The question is which of 12 crystals of space group P2/m has a maximum zone-centre phonon frequency without LO shift of 248.1 cm⁻¹, to within 20.0 cm⁻¹. To answer it, we calculate the maximum zone-centre phonon frequency without LO shift candidate by candidate, using PET-OMat-S in UPET 0.3.1. From earlier calculations we already know the bulk modulus of each candidate. Here they are:

<table>
<tr><th>candidate</th><th>bulk modulus (GPa)</th></tr>
<tr><td>MnCoSb4</td><td>89</td></tr>
<tr><td>BaCaMg4Sb4</td><td>37</td></tr>
<tr><td>In2NiAu</td><td>87</td></tr>
<tr><td>CoAu3Sn4</td><td>80</td></tr>
<tr><td>ScAlSeS2</td><td>54</td></tr>
<tr><td>YScGa2N4</td><td>176</td></tr>
<tr><td>Sn6TeSe2S3</td><td>49</td></tr>
<tr><td>ZrHf3O8</td><td>207</td></tr>
<tr><td>Zr7HfN8</td><td>238</td></tr>
<tr><td>Mg5Hg</td><td>37</td></tr>
<tr><td>Co5Cu</td><td>180</td></tr>
<tr><td>TiTaAg2</td><td>124</td></tr>
</table>

Earlier results tell us something useful about crystals of space group P2/m: when the bulk modulus is higher, the maximum zone-centre phonon frequency without LO shift is mostly higher as well. This guides which candidate we pick.

We start with Co5Cu. Its maximum zone-centre phonon frequency without LO shift comes out as 276.5 cm⁻¹.

We are above the target, which points to a lower bulk modulus. The next candidate is YScGa2N4, with a bulk modulus of 176 GPa, and it gives 615.7 cm⁻¹.

The value for YScGa2N4 went the wrong way, even though its bulk modulus suggested otherwise. So the bulk modulus is not all that counts, and we continue. Since the result is too high, the next candidate should have a lower bulk modulus. We take BaCaMg4Sb4 (37 GPa) and get 256.1 cm⁻¹.

So this is the crystal we were looking for, and the search stops here after three runs.